**Which biaxial strain in the (0001) plane brings Al4TeSe2S (P3) to the target volume per atom?**

Here we search for the biaxial strain in the (0001) plane at which the volume per atom of Al4TeSe2S (P3) equals 24.823 Å³ to within 0.060 Å³, using PET-OMat-S+D3(BJ) in UPET 0.3.1. Calculations are only available at the following settings: -1, 0, +1 and +2 %.

We start at 0 %, which gives 25.207 Å³. So far the result is too high. We know that stretching a crystal usually gives it more volume, and that points the search toward −1 %. The run with −1 % gave 24.816 Å³. With that, the result is within the tolerance and the search is done.